For Ni3B (Pnma), runs with r2SCAN in VASP search for the strain along [010] under uniaxial stress that brings the density to 8.51 g/cm³, within 0.01 g/cm³. Sampling is restricted to -2.4, -1.2, 0, +1.2 and +2.4 %, with nothing in between.

The search begins at 0 %, with a result of 8.47 g/cm³.
Next is −2.4 %, chosen because stretching a crystal usually lowers its density and the value so far is too low. It gives 8.53 g/cm³.
A straight line through the last two runs reaches the target at about −1.6 %. The nearest available setting, −1.2 %, gives 8.50 g/cm³.
The target of 8.51 g/cm³ is met within the tolerance, and the search is complete after three runs.

Run log, in chronological order:

```json
[
  {"strain (%)": 0, "density (g/cm³)": 8.47},
  {"strain (%)": -2.4, "density (g/cm³)": 8.53},
  {"strain (%)": -1.2, "density (g/cm³)": 8.50}
]
```